Finding the pressure that gives RuSb2 (Pnnm) a desired density

The question addressed here is at which pressure the density of RuSb2 (Pnnm) reaches 9.18 g/cm³, within 0.01 g/cm³, and it is answered by PBEsol calculations in the unnamed plane-wave code. Calculations are available only at 0, 0.3, 0.7 and 1.5 GPa, so the answer can be given only in terms of these settings.

The first run, at 0.3 GPa, gives 9.10 g/cm³. The present value is too low. Given that pressure raises the density, the appropriate step is towards 0.7 GPa, and the run at that setting returned 9.13 g/cm³. A straight line through the last two runs reaches the target at about 1.37 GPa. The nearest available setting is 1.5 GPa, which gives 9.18 g/cm³. This lies within the tolerance of the target, and the search therefore ends here.